**Control of the electronic permittivity of KNbO3 (R3m) by the biaxial strain in the (11-20) plane**

At which biaxial strain in the (11-20) plane does the electronic permittivity of KNbO3 (R3m) reach 5.014, within 0.020? r2SCAN+D3(BJ) calculations in the unnamed plane-wave code answer this. Calculations are available only at the following settings: -2, -1, 0, +1 and +2 %.

The run at 0 % comes first and gives 4.981. Since the value is too low and its trend unknown, a second run is made at −2 %. It yields 5.122. The target lies between the results at −2 % and 0 %, so the next run is at −1 %. It gives 5.058. No available setting meets the target of 5.014. The results for the neighbouring settings −1 % and 0 % bracket it, but neither lies within the tolerance. The closest is 0 %, with 4.981. A straight line between the two results reaches the target at about −0.4 %.

The runs described above are listed below in the order in which they were made.

| strain (%) | electronic relative permittivity |
|---|---|
| 0 | 4.981 |
| −2 | 5.122 |
| −1 | 5.058 |